## Selecting one of the crystals that contain gallium by its band gap

The search looks among 8 crystals that contain gallium for one with a band gap of 0.940 eV, to within 0.040 eV. Candidates are calculated one after the other with PBEsol in VASP.

For each candidate, the formation energy is already known from earlier calculations:

```json
[
  {"candidate": "Y7GaN8", "structure": "P-6m2", "formation energy (eV/atom)": -1.5199},
  {"candidate": "YSc3Ga2N6", "structure": "P3m1", "formation energy (eV/atom)": -1.3574},
  {"candidate": "VGaSe2", "structure": "R-3m", "formation energy (eV/atom)": -0.4735},
  {"candidate": "GaAu5", "structure": "R32", "formation energy (eV/atom)": -0.0685},
  {"candidate": "Ca2TaGaN4", "structure": "P4mm", "formation energy (eV/atom)": -0.9807},
  {"candidate": "GaBiO3", "structure": "R-3", "formation energy (eV/atom)": -1.5594},
  {"candidate": "Al2GaInSbAs3", "structure": "Pm", "formation energy (eV/atom)": -0.2235},
  {"candidate": "Al2Ga2Bi2Se9", "structure": "Pbam", "formation energy (eV/atom)": -0.4521}
]
```

For crystals that contain gallium, earlier results suggest that the band gap is mostly smaller where the formation energy is higher. The choice of candidates follows this trend.

1. Starting with Ca2TaGaN4, the band gap comes out at 0.743 eV.
2. Too low, so YSc3Ga2N6 is tried next, with a lower formation energy of −1.3574 eV/atom. Its result is 0.213 eV.
3. The result for YSc3Ga2N6 does not follow the rule of thumb and lies further from the target. Other factors besides the formation energy play a part, and the search goes on. To bring the value up, a crystal with a lower formation energy is chosen: GaBiO3, at −1.5594 eV/atom. It gives 2.904 eV.
4. On a straight line through the two latest results, the target corresponds to a formation energy near −1.4120 eV/atom. Next is Y7GaN8, the closest of those left at −1.5199 eV/atom. It gives 0.957 eV.

This crystal is the one that was looked for, so the search ends after four runs.